Which crystal should we pick? The candidates are 10 crystals that contain magnesium. The goal is a formation energy of −1.844 eV/atom, within 0.070 eV/atom. We compute the formation energy of each candidate separately, with LDA in CP2K 2026.2.

From earlier calculations, we have the following values of volume per atom.

| candidate | volume per atom (Å³) |
|---|---|
| MgZnCd2Te4 (Pm) | 31.779 |
| Mg3ZnS4 (P-43m) | 21.451 |
| CaMgSi2O6 (R-3) | 10.991 |
| Mg2CuGeO4 (Cm) | 10.030 |
| MgNiP (half-Heusler) | 13.981 |
| MgCuAgSiSe4 (I-4) | 22.625 |
| MgZn2CdS4 (P3m1) | 20.952 |
| Mg2Tl3As3 (P4mm) | 22.660 |
| MgZn2O3 (P3m1) | 11.586 |
| Mg3SiSe (P3m1) | 21.260 |

Among crystals that contain magnesium, a larger volume per atom mostly goes with a higher formation energy. This guides our choice.

1. We begin with Mg2Tl3As3. Its calculated formation energy is −0.026 eV/atom.
2. Since the value exceeds the target, the next candidate should have a smaller volume per atom. This is Mg2CuGeO4, at 10.030 Å³, which yields −1.824 eV/atom.

This crystal is the one we were looking for.